Matching a wanted maximum zone-centre phonon frequency without LO shift among crystals that contain chlorine

This section looks for one among 10 crystals that contain chlorine with a maximum zone-centre phonon frequency without LO shift of 360.3 cm⁻¹, within 10.0 cm⁻¹. Candidates are calculated one at a time with SevenNet-0+D3(BJ) in SevenNet.

Earlier calculations give the mean nearest-neighbour distance for every candidate. They are listed below.

```
candidate,mean nearest-neighbour distance (Å)
MgB2Cl8 (P-3m1),1.9059
CsCdCl3 (cubic perovskite),2.8586
AuBiAsCl (R3m),2.5907
PrBiS2Cl2 (P4mm),2.7465
CaZnCl4 (P2/m),2.5104
ZrHfCl8 (P2),2.3967
HfTiN2Cl2 (Pmm2),2.2022
Ti2BrN2Cl (Pmm2),2.1727
Hg2ICl (I4mm),2.5851
Sr2Cl2O (Cmmm),2.6972
```

Earlier work on crystals that contain chlorine gives a rule. A larger mean nearest-neighbour distance mostly means a lower maximum zone-centre phonon frequency without LO shift. The search follows this rule. The first candidate is Ti2BrN2Cl. Its maximum zone-centre phonon frequency without LO shift comes out as 535.2 cm⁻¹. This lies above the target. A crystal with a larger mean nearest-neighbour distance is tried next: CaZnCl4, at 2.5104 Å. The result is 275.6 cm⁻¹. A linear estimate from the last two results places the target near a mean nearest-neighbour distance of 2.4002 Å. The closest remaining candidate is ZrHfCl8 (2.3967 Å). It gives 360.5 cm⁻¹. So this crystal meets the target of 360.3 cm⁻¹. The search stops.